**Screening crystals of space group R3m that contain nitrogen for a target density**

Task: among 15 crystals of space group R3m that contain nitrogen, find one with a density of 6.527 g/cm³, within 0.090 g/cm³. Method: PET-OMat-S. Program: UPET. One candidate per run.

Known mean atomic mass of the candidates:

```
candidate   mean atomic mass (u)
Zr2Ti2VN5                     40
GaIn3N4                       59
AlBAsN                        32
Ga5AsN4                       48
Al5Ga2N7                      27
AlIn4As2N3                    68
Ti4VCN4                       31
CdSiN2                        42
ZnGeN2                        42
In5B2N7                       50
YSc3InN5                      41
Ti6VC2N5                      31
Y3Sc3InN7                     44
GaB4N5                        18
NbVSiN                        46
```

Among crystals of space group R3m that contain nitrogen, a higher mean atomic mass mostly goes with a higher density, according to earlier results. We use this to choose the next candidate.

Zr2Ti2VN5 is calculated first. The density is 6.338 g/cm³.

The result is too low. Next is a crystal with a higher mean atomic mass: Y3Sc3InN7, with 44 u. It gives 5.566 g/cm³.

The result for Y3Sc3InN7 moved away from the target. This goes against the rule of thumb. So the mean atomic mass is not all that counts. The search goes on. To raise the result, a crystal with a higher mean atomic mass is chosen, namely GaIn3N4 at 59 u, and it yields 6.500 g/cm³.

This crystal meets the target. The search is complete.